Task: among 12 crystals that contain aluminium, identify one whose density is 9.71 g/cm³ to within 0.20 g/cm³. The density is obtained with r2SCAN+rVV10 calculations in the unnamed plane-wave code, one crystal at a time.

The table gives the known mean atomic mass of each candidate.

\begin{tabular}{lrr}
\hline
candidate & structure & mean atomic mass (u) \\
\hline
AlGaSbAs & R3m & 73.3 \\
Al3NiAg & P3m1 & 49.5 \\
MgAl2Se4 & R-3m & 56.3 \\
AlGa5As6 & R3 & 68.8 \\
Ta2Al3Ni & P6\_3/mmc & 83.6 \\
Sc5AlN6 & P-6m2 & 28.0 \\
AlNi4Ge3 & Im-3m & 60.0 \\
Ti3AlN4 & R-3m & 28.3 \\
Al2Ni & P2\_1/m & 37.6 \\
YAlBN3 & P3m1 & 28.1 \\
AlGaO3 & Cm & 28.9 \\
Al3Rh & P6\_3/mmc & 46.0 \\
\hline
\end{tabular}

Earlier results for crystals that contain aluminium show that those with a higher mean atomic mass mostly have a higher density. This guides the choice. The calculation for YAlBN3, taken first, gives 4.18 g/cm³. The result is too low, so a crystal with a higher mean atomic mass comes next: Ta2Al3Ni, with a mean atomic mass of 83.6 u. It gives 9.58 g/cm³. This is the crystal we were looking for, so the search ends here.